At which biaxial strain in the (001) plane does the mean nearest-neighbour distance of YScAlN3 (Imm2) come to 2.173 Å, within 0.002 Å? We settle this by calculations with PET-MAD-S 1.6 in UPET 0.3.1. Calculations are available only at the following settings: 0, +1.2, +2.4 and +3.6 %.

At 0 %, the first run gives 2.148 Å. With the result too low, we can rely on a simple physical fact: stretching a crystal usually moves its atoms apart. The setting that this suggests next is +1.2 %, and it gives 2.160 Å. Drawing a straight line through the two most recent results, the target lies at roughly +2.5 %. At the nearest setting, +2.4 %, the result is 2.172 Å. With that, the target is met within the tolerance, and the search ends.